# Finding the pressure that gives CsPbBr3 (cubic perovskite) a chosen mean nearest-neighbour distance

The question is which pressure brings the mean nearest-neighbour distance of CsPbBr3 (cubic perovskite) to 3.1977 Å, within 0.0050 Å. Calculations with PET-OMat-S in UPET answer it. The set of possible settings is limited to 0, 0.5, 1 and 2 GPa.

At 0 GPa, the first result is 3.2518 Å. So far the result is too high. Since pressure usually brings the atoms closer together, the next setting is 1 GPa. It gave 3.2004 Å. This matches the target within the tolerance. The search ends here.